**Setting the film height of BiSbSe3 (single layer) through the choice of biaxial strain in its plane**

Find the biaxial strain in its plane for which the film height of BiSbSe3 (single layer) is 6.72 Å, to within 0.02 Å. The film height comes from SevenNet-0 calculations in SevenNet. The available settings are 0, +1.2, +2.4 and +4.8 %. There are no runs at any other setting.

First run, at 0 %: 6.95 Å. We started at one end of the settings and landed too high. So the search continues on the only side left, with +1.2 %, giving 6.83 Å. Draw a straight line through the last two points: it hits the target near +2.3 %. We take +2.4 %, the closest setting, and get 6.72 Å. That is within the tolerance, so the search stops here.